Searching crystals of space group P4/mmm for a wanted volume per atom

The target was a volume per atom of 15.4 Å³, within 0.2 Å³. The candidates were 9 crystals of space group P4/mmm. I calculated one at a time, with r2SCAN+rVV10 in VASP.

Each candidate's mean atomic mass was already available:

| candidate | mean atomic mass (u) |
|---|---|
| PbSb | 164.48 |
| TiAl2W | 71.42 |
| BaSrTi2O6 | 41.67 |
| GaAgO2 | 52.40 |
| BaSrZr2O6 | 50.34 |
| ZrTaSi2 | 82.09 |
| BaGaO2F | 51.61 |
| AlAg | 67.43 |
| BaSrHf2O6 | 67.79 |

Earlier results help here. For crystals of space group P4/mmm, those with a higher mean atomic mass mostly show a larger volume per atom. So the mean atomic mass guides the search. The first run was for BaSrHf2O6. It gave a volume per atom of 14.0 Å³. The result was below the target. So I went to a higher mean atomic mass and chose TiAl2W (71.42 u). That gave 15.5 Å³. That matches 15.4 Å³ within the tolerance. This is the one. It took two runs.